# Matching a required mean nearest-neighbour distance within crystals that contain niobium

Out of 12 crystals that contain niobium, I want one whose mean nearest-neighbour distance comes to 2.85 Å within 0.03 Å. The calculations use optB88-vdW in CP2K, and I do them for one candidate at a time.

The table below gives the known mean atomic mass of each candidate.

| candidate | structure | mean atomic mass (u) |
|---|---|---|
| NbP | I4_1md | 61.94 |
| NbAlRu2 | Heusler | 80.51 |
| NbAs | I4_1md | 83.91 |
| NbW3Te8 | Pmm2 | 138.77 |
| Ta3Nb2Si5 | Immm | 86.91 |
| NbWC | R3m | 96.25 |
| TaNbTe2S2 | P3m1 | 98.86 |
| KNbCl6 | F-43m | 43.09 |
| TiNbAlC | P6_3mc | 44.94 |
| Nb2O5 | P2_1/m | 37.97 |
| NbWSi3Ge | Pm | 72.27 |
| NbAu2 | I4/mmm | 162.28 |

Earlier results for crystals that contain niobium show that those with a higher mean atomic mass mostly have a larger mean nearest-neighbour distance. I used this to guide the choice.

1. Starting with KNbCl6, I obtain a mean nearest-neighbour distance of 2.51 Å.
2. That is too low, so the next candidate should have a higher mean atomic mass. I chose Ta3Nb2Si5, whose mean atomic mass is 86.91 u. It gives 2.58 Å.
3. The value lies below the target, which points to a higher mean atomic mass. The next candidate is NbW3Te8, with 138.77 u, and it yields 2.78 Å.
4. From the last two runs, a straight line reaches the target at a mean atomic mass of about 156.92 u. I took NbAu2 (162.28 u), the nearest one left, and got 2.86 Å.

This crystal meets the criterion, so I stopped after four runs.